Here we search among 9 crystals that contain lead for a net spin moment per atom of 0.49 μB. A result within 0.02 μB counts as a match. We calculate the candidates one after another with PBEsol in FLEUR. The following table gives one value per candidate: its density of states near the Fermi level, as found in earlier calculations.

| candidate | structure | DOS within 0.2 eV of the Fermi level (states/eV per atom) |
|---|---|---|
| CoPb | CsCl type | 0.73 |
| Co3NiSiPb | P3m1 | 1.20 |
| FePb2TeSe2 | P3m1 | 0.89 |
| LiTbPb | half-Heusler | 3.77 |
| CdFeNiPb | P4mm | 0.90 |
| VPbO3 | cubic perovskite | 0.35 |
| CoPb3S4 | Cmmm | 0.54 |
| HfRuPb2O6 | C2/m | 0.30 |
| SrRu2PbO6 | Fm-3m | 0.56 |

Earlier calculations on crystals that contain lead show a trend that guides our choice: crystals of this kind with a higher density of states near the Fermi level mostly have a larger net spin moment per atom. Our first choice is SrRu2PbO6, and the calculation gives 0.30 μB. Too low, so next comes CdFeNiPb with a higher density of states near the Fermi level of 0.90 states/eV per atom, giving 0.65 μB. From a straight line through the two most recent results, we aim for a density of states near the Fermi level of about 0.74 states/eV per atom. The nearest candidate left is CoPb, at 0.73 states/eV per atom, and the calculation gives 0.49 μB. We can stop here: this crystal meets the target of 0.49 μB.